We want to know at what strain along [010] under uniaxial stress the maximum zone-centre phonon frequency without LO shift of VPt (Pmma) comes to 218.86 cm⁻¹, give or take 0.40 cm⁻¹. To find out, we run MACE-MPA-0 in MACE 0.3.16. You can pick from -1.6, -0.8, 0, +0.8 and +1.6 %, and no other settings are possible for the runs.

At -1.6 %, our first calculation gives 221.36 cm⁻¹. The first run used the setting at one end of the range, and its result was already too high. That leaves only the settings on one side, so the next run uses -0.8 %, which gives 218.76 cm⁻¹. This value is close enough to the target, and we stop after two runs.